Finding the share of Ga replaced by Al that gives Ga3InO6 (R3) the wanted mean nearest-neighbour distance

We want to find the share of Ga replaced by Al at which Ga3InO6 (R3) has a mean nearest-neighbour distance of 1.9106 Å, within 0.0030 Å. The runs are done with PBE in VASP. Keep in mind that calculations are available only at 0, 33.3, 66.7 and 100 %, so the answer has to be one of these settings.

The first run, at 0 %, gives 1.9779 Å. Result of the first run, at an extreme setting: too high. Settings on one side are therefore excluded, and 66.7 % is run next. It gives 1.9262 Å.

A straight line through the last two runs reaches the target at about 87 %. The nearest available setting is 100 %, which gives 1.9116 Å. This meets the target of 1.9106 Å within the tolerance, so no further runs are needed.

Below, the runs described above are listed in the order in which they were carried out.

\begin{tabular}{lr}
\hline
share replaced (\%) & mean nearest-neighbour distance (Å) \\
\hline
0 & 1.9779 \\
66.7 & 1.9262 \\
100 & 1.9116 \\
\hline
\end{tabular}